Which of 8 films that contain silicon has a work function of 5.043 eV, within 0.060 eV? We calculate the work function one candidate at a time with LDA in SIESTA. Earlier calculations give the mean nearest-neighbour distance of each candidate, listed below.

| candidate | crystal structure | film | mean nearest-neighbour distance (Å) |
|---|---|---|---|
| FeSi2(110) | fluorite | 9.4 Å | 2.2853 |
| FeCoSi4(110) | – | 8 Å, Co at the surface | 2.2749 |
| ZrTiSi2(110) | Pmn2_1 | 9.7 Å | 2.4918 |
| BaSi(001) | Cmcm | 10.2 Å | 2.8570 |
| Hf3NiPd3Si2(001) | – | 11 Å, Ni at the surface | 2.4724 |
| TiNbNi2Si4(100) | – | 8 Å, Nb at the surface | 2.3704 |
| Co2SiGe(001) | P2_1 | 9.0 Å | 2.2598 |
| CoNiSi2(010) | Pmn2_1 | 5.2 Å | 2.2501 |

Among films that contain silicon, a larger mean nearest-neighbour distance has mostly gone with a smaller work function in earlier results. We use this to pick candidates.

The first candidate is Co2SiGe(001), with a work function of 4.631 eV. The value is too low, and CoNiSi2(010), having a smaller mean nearest-neighbour distance of 2.2501 Å, is therefore examined. It gives 5.018 eV. This is the crystal we were after, which completes the search.